The goal is the pressure that brings the lattice parameter a of Ti8Si5Ge3 (Cm) to 9.710 Å, within 0.007 Å. We calculate with MACE-MPA-0 in MACE. A run is possible at 0, 2, 4 and 8 GPa, and at no setting in between or beyond.

At 4 GPa, the first calculation yields 9.761 Å.

So far the result is too high. Because pressure usually shortens the lattice parameters, the next run uses 8 GPa and obtains 9.706 Å.

This value falls within the tolerance of the target, so the search ends here after two runs.

An interpolation between the runs places the exact value of 9.710 Å near 7.71 GPa.